At what biaxial strain in the (001) plane does the mean nearest-neighbour distance of SrTiO3 (cubic perovskite) come to 2.1207 Å, within 0.0007 Å? To find out, we ran PET-OMAD-S calculations in UPET at several settings. Only the settings 0, +1, +2 and +3 % are available for runs, so the search is limited to these.

Starting from 0 %, the result is 2.1060 Å. Our current value is too low. Physics points the way here: stretching a crystal usually moves its atoms apart. Following that, we moved to +1 % and obtained 2.1106 Å.

From a straight line through the previous two points, the target should lie at roughly +3.2 %. Running at the nearest setting, +3 %, gives 2.1208 Å. This lies within the tolerance of the target, so the search ends here, after three runs.